Exercise: at which share of Co replaced by Rh does the net spin moment per atom of Co2Ru (CdI2 type) reach 0.9 μB, within 0.1 μB? Calculations with PBEsol in GPAW 26.7.0 answer this. The available settings are limited to 0, 25, 50 and 75 %.

At 50 %, the first run gives 0.5 μB. One run below the target fixes no direction, so a second is made at 25 %, giving 0.7 μB. The last step pointed the right way but stopped short. At 0 %, further on, the result is 0.9 μB. The result meets the target 0.9 μB within the tolerance, so no further run is needed.